The question addressed here is which biaxial strain in the (0001) plane brings the electronic permittivity of WSe2 (P6_3/mmc) to 13.136, to within 0.008, and it is answered by a series of PBE+D3(BJ) calculations with VASP 6.6.1. Only the settings -0.5, 0, +0.5 and +1 % are admissible in the runs, which means that the search proceeds over these values alone.

Starting at −0.5 %, we obtain 13.073. With the first run placed at the outermost setting and its result below the target, every remaining candidate lies on one side. The next step is 0 %, and it gives 13.088. Moving on in the same direction, as the last step did not go far enough, we calculate at +1 % and obtain 13.157. Drawing a straight line through the two most recent results, we estimate that the target is reached near +0.70 %. We therefore run at +0.5 %, the closest available setting, and obtain 13.116. The target of 13.136 is bracketed by the results for +0.5 % and +1 %, two neighbouring settings, but both remain outside the tolerance. Of the two, +0.5 % comes closest with 13.116. Linear interpolation suggests that the target would be met at about +0.74 %.